**Volume per atom of Ta3Au (Pm-3n) as a function of biaxial strain in the (001) plane**

Problem: find the biaxial strain in the (001) plane at which the volume per atom of Ta3Au (Pm-3n) reaches 17.771 Å³ within 0.030 Å³. The volume per atom is calculated with PET-OMat-S in UPET. The set of permitted settings is restricted to -0.75, 0, +0.75 and +1.5 %.

Starting at +1.5 %, the result is 18.281 Å³. It is known that stretching a crystal usually gives it more volume. With the present value too high, the next run uses 0 % and gives 17.928 Å³.

From the last two runs a linear estimate gives about -0.67 %, so the next run is at -0.75 %, the nearest setting to it. It returns 17.757 Å³. With this result the target of 17.771 Å³ is reached within the tolerance, and the search stops.

All runs described above are listed below in the order in which they were made.

```
strain (%),volume per atom (Å³)
1.5,18.281
0,17.928
-0.75,17.757
```